Which of 10 crystals of two elements has a basal-plane product of resistivity and mean free path of 20.015 ×10⁻¹⁶ Ω m², within 0.500 ×10⁻¹⁶ Ω m²? The basal-plane product of resistivity and mean free path is calculated for one candidate at a time with PBE in SIESTA 5.4.2. The table lists the volume per atom of each candidate as obtained in earlier calculations.

| candidate | structure | volume per atom (Å³) |
|---|---|---|
| NiTc | P4/mmm | 12.636 |
| Ti2Cd | I4/mmm | 18.312 |
| LiPd | WC type | 14.081 |
| LiPt | WC type | 13.936 |
| CaLa | P4/mmm | 39.276 |
| CaGe2 | R-3m | 24.843 |
| AgPt | P4/mmm | 16.640 |
| InSn | P4/mmm | 28.374 |
| BaAu2 | P6/mmm | 29.321 |
| MgB2 | P6/mmm | 9.754 |

Among crystals of two elements, a larger volume per atom has mostly gone with a larger basal-plane product of resistivity and mean free path in earlier results. The choice of candidates follows this rule.

The first candidate, InSn, gives a basal-plane product of resistivity and mean free path of 7.083 ×10⁻¹⁶ Ω m². Since the value is too low, BaAu2 follows, with its larger volume per atom of 29.321 Å³. The result is 20.033 ×10⁻¹⁶ Ω m². This meets the target of 20.015 ×10⁻¹⁶ Ω m² within the tolerance, so the crystal is the one looked for.